We searched 10 crystals of space group R3m for one with an elastic constant C33 of 406.73 GPa, within 10.00 GPa. Each candidate was calculated in turn with PET-OMat-S in UPET. For each candidate, the mean nearest-neighbour distance is known from earlier calculations, as shown in the following table.

\begin{tabular}{lr}
\hline
candidate & mean nearest-neighbour distance (Å) \\
\hline
AlGa4Sb3As2 & 2.57 \\
Zr3N2 & 2.27 \\
SnSeS & 2.65 \\
B5SbAs3P & 2.07 \\
Sc3HfRu8 & 2.73 \\
Al5SbAs3P & 2.47 \\
Ga5SbAs3P & 2.48 \\
TiCrCN & 2.06 \\
Ti4NiPt3Ge4 & 2.53 \\
ZrTi2Nb2N5 & 2.19 \\
\hline
\end{tabular}

Among crystals of space group R3m, a larger mean nearest-neighbour distance mostly goes with a lower elastic constant C33, according to earlier results. This trend guided the search. The first candidate is Zr3N2. Its elastic constant C33 is 316.71 GPa. To raise the result, we chose B5SbAs3P, whose mean nearest-neighbour distance is smaller (2.07 Å). This gives 303.68 GPa. The result for B5SbAs3P runs against the expected trend. So the mean nearest-neighbour distance does not fully determine the outcome. To raise the result, we chose TiCrCN, whose mean nearest-neighbour distance is smaller (2.06 Å). This gives 401.18 GPa. This is the crystal that was sought.